Memo: which of the crystals of space group Pm-3m that contain lead meets the wanted heat capacity at 300 K

I am looking for a crystal among 10 crystals of space group Pm-3m that contain lead whose heat capacity at 300 K is 24.0 J/(K·mol of atoms), give or take 0.1 J/(K·mol of atoms). Each candidate is calculated separately with PBEsol in VASP. The table below gives the known mean atomic mass of each candidate.

| candidate | mean atomic mass (u) |
|---|---|
| Ca3PbO | 68.7 |
| Mg8SiPb3 | 70.3 |
| Cd3PbF8 | 58.0 |
| HgPb3F8 | 81.2 |
| Ba3PbO | 127.0 |
| La3PbS4 | 94.0 |
| SrPb3F8 | 71.8 |
| Sc3PbB | 70.6 |
| Sr3PbO | 97.2 |
| LaPb3S4 | 111.1 |

For crystals of space group Pm-3m that contain lead, earlier results link a higher mean atomic mass to a higher heat capacity at 300 K in most cases. That guided which candidate I took.

The first candidate is Sr3PbO, with a heat capacity at 300 K of 24.4 J/(K·mol of atoms). The value lies above the target, which points to a lower mean atomic mass. The next candidate is HgPb3F8, with 81.2 u, and it yields 24.9 J/(K·mol of atoms). This is against the rule of thumb: HgPb3F8 lies further from the target than before. Other factors besides mean atomic mass play a part, so I keep searching. Since the result is above the target, I picked a crystal with a lower mean atomic mass: Ca3PbO, at 68.7 u. It gives 23.6 J/(K·mol of atoms). Linear estimate from the last two results: a mean atomic mass of about 72.5 u. Nearest remaining candidate: SrPb3F8, with 71.8 u. Result: 24.5 J/(K·mol of atoms). That is too high, so the next candidate should have a lower mean atomic mass. I chose Mg8SiPb3, whose mean atomic mass is 70.3 u. It gives 24.0 J/(K·mol of atoms). This crystal meets the criterion, so I stopped after five runs.